Searching among crystals that contain selenium for a wanted band gap

Which of 12 crystals that contain selenium has a band gap of 2.30 eV, within 0.07 eV? To find out, I calculated the band gap for one candidate at a time. I used HSE06@PBE in GPAW 26.7.0. The structures used here come from an earlier relaxation with r2SCAN. Each candidate has a known mean atomic mass. These values are given below.

| candidate | structure | mean atomic mass (u) |
|---|---|---|
| ZnCd6Te6Se | Cm | 113.17 |
| Mg3Zn4Cd2Se9 | Cm | 70.56 |
| Pb2TeSe | C2/m | 155.24 |
| Pb8Se5S3 | P2/m | 134.29 |
| Cd2SeS | Pmc2_1 | 83.96 |
| Rb4B4Se9S3 | P1 | 59.60 |
| NaHSeO4 | P2_1/c | 23.85 |
| ZnCdSe2 | P-4m2 | 83.93 |
| RbBSe3 | P2_1/c | 66.64 |
| MgZnCd2Se4 | Pm | 78.80 |
| HgSe | P3_121 | 139.78 |
| Zn3Te2Se | C222 | 88.39 |

We use a trend to guide the search. For crystals that contain selenium, earlier results link a higher mean atomic mass to a smaller band gap in most cases.

1. The first candidate is Rb4B4Se9S3. Its band gap comes out as 2.66 eV.
2. The last result is above the target. So I looked for a higher mean atomic mass. Mg3Zn4Cd2Se9 has a mean atomic mass of 70.56 u and gives 2.27 eV.

This crystal meets the target. No further candidates need to be checked.